# A worked example: setting the lattice parameter c of Sc2AlIn3N6 (C2/m) through the share of In replaced by Ga

The task is to find the share of In replaced by Ga at which Sc2AlIn3N6 (C2/m) has a lattice parameter c of 5.4323 Å, allowing a deviation of 0.0100 Å. To do so, we perform calculations with LDA in VASP 6.6.1. The calculations can be carried out only at the following settings: 0, 33.3, 66.7 and 100 %.

To begin with, we try 33.3 %, and the result is 5.3072 Å.

So far the result is too low. To find out which direction raises it, we try 66.7 % and obtain 5.2702 Å.

Since the last step took us further from the target, we try 0 %, on the opposite side. The result is 5.4376 Å.

With this result the target is met within the tolerance. In total the search required three runs.

An interpolation between the runs suggests that the value of exactly 5.4323 Å corresponds to roughly 1.4 %.